Setting the density of Co7Mo6 (R-3m) through the biaxial strain in the (0001) plane

You want to know what biaxial strain in the (0001) plane brings the density of Co7Mo6 (R-3m) to 10.42 g/cm³, give or take 0.02 g/cm³. I find out with PBEsol in VASP. Keep in mind that the setup allows -0.8, 0, +0.8 and +1.6 % and nothing else.

My first run is at 0 %. It gives 10.30 g/cm³.

So far the value comes out too low. I choose -0.8 % next because stretching a crystal usually lowers its density, and it gives 10.41 g/cm³. This meets the target 10.42 g/cm³ within the tolerance, so no further runs are needed.